We want to find the biaxial strain in the (0001) plane that brings the volume per atom of WMoSe2S2 (P-6m2) to 20.0 Å³, with a tolerance of 0.1 Å³, using MACE-MPA-0+D3(BJ) calculations in MACE 0.3.16. The setting cannot be varied freely here, because results can be obtained at 0, +1.2, +2.4 and +3.6 % and at no other values.

We begin at 0 % and obtain 19.2 Å³.

So far the value is too low. Since stretching a crystal usually gives it more volume, the next setting should lie on the side that corrects this, and we therefore try +2.4 %, which gives 20.0 Å³. That is close enough to 20.0 Å³ to meet the tolerance, and the search is therefore finished.